# Locating a target electronic permittivity among crystals that contain selenium

Here the task is to find, among 11 crystals that contain selenium, a crystal with an electronic permittivity of 4.07, within 0.09. The electronic permittivity is calculated in the unnamed plane-wave code with r2SCAN, candidate by candidate. The table below lists the band gap of each candidate, taken from calculations made earlier.

```json
[
  {"candidate": "Zn4BeSe5", "structure": "I-4", "band gap (eV)": 2.4},
  {"candidate": "MgZnTeSe", "structure": "Cc", "band gap (eV)": 2.4},
  {"candidate": "Mg3ZnSe2S2", "structure": "C2", "band gap (eV)": 3.2},
  {"candidate": "CaSe", "structure": "P6_3/mmc", "band gap (eV)": 2.9},
  {"candidate": "GaCd2AgSeS3", "structure": "Cm", "band gap (eV)": 1.3},
  {"candidate": "BeCd2Se3", "structure": "Cc", "band gap (eV)": 1.8},
  {"candidate": "MgSe", "structure": "P4_2/mnm", "band gap (eV)": 3.3},
  {"candidate": "MgCd2Se3", "structure": "Cc", "band gap (eV)": 1.7},
  {"candidate": "Sn2SeS3", "structure": "C2", "band gap (eV)": 2.1},
  {"candidate": "Th2SeSO2", "structure": "P4mm", "band gap (eV)": 1.4},
  {"candidate": "CaMgSe2", "structure": "C2/m", "band gap (eV)": 2.7}
]
```

For crystals that contain selenium, previous results indicate that the electronic permittivity is mostly lower where the band gap is larger. The search uses this to select candidates.

First, GaCd2AgSeS3 is calculated. Its electronic permittivity comes out as 6.10. The value exceeds the target, so the search moves to a larger band gap, taking CaMgSe2 (2.7 eV). Its result is 4.41. A linear estimate from the last two results places the target near a band gap of 3.0 eV. The closest remaining candidate is CaSe, at 2.9 eV, which yields 4.06. This crystal is therefore the one sought, and the search ends.